Here the task is to find which biaxial strain in the (100) plane gives Al2SbAs (Cm) a band gap of 0.576 eV, within 0.002 eV, and PBEsol calculations in VASP 6.6.1 do the work. Now, runs can be done at -1.6, -0.8, 0, +0.8 and +1.6 %, but not at any other setting.

Our opening run at 0 % yields 0.556 eV. Too low, but one run alone doesn't show the direction, so we try -1.6 % next and get 0.581 eV. The target is somewhere between -1.6 % and 0 %. We pick -0.8 %, which lies between them, and that gives 0.575 eV. That is close enough, and with three runs made the search is finished. Interpolated between the runs, the setting for exactly 0.576 eV would be about -0.933 %.